This search goes through 10 crystals that contain arsenic until one reaches an effective electron mass of 0.11 mₑ within 0.01 mₑ. Calculations use r2SCAN+D3(BJ) in the unnamed code, one candidate at a time. Earlier calculations give the following values of band gap for the candidates.

```
candidate         structure  band gap (eV)
In2AsP                  R3m            0.5
SnAs2H22C16Br6F2        P-1            2.3
CdAsSe3                 R-3            1.4
Al3In3SbAs3P2          P31m            1.3
Zn2GeSnAs4              I-4            0.6
AsTeS2                   P1            1.1
Hg3AsSe3SI           P6_3mc            1.6
AlGa3InAs5              R3m            0.6
Ga7As6P                  R3            1.3
As4Te4SeS              P2/m            0.7
```

Earlier results for crystals that contain arsenic show that those with a larger band gap mostly have a larger effective electron mass. This guides the choice of the next candidate.

1. We start with CdAsSe3. Its effective electron mass comes out as 0.20 mₑ.
2. Since the value is too high, we choose Al3In3SbAs3P2, whose band gap is smaller at 1.3 eV. The result is 0.11 mₑ.

The search therefore ends here, with this crystal as the one sought.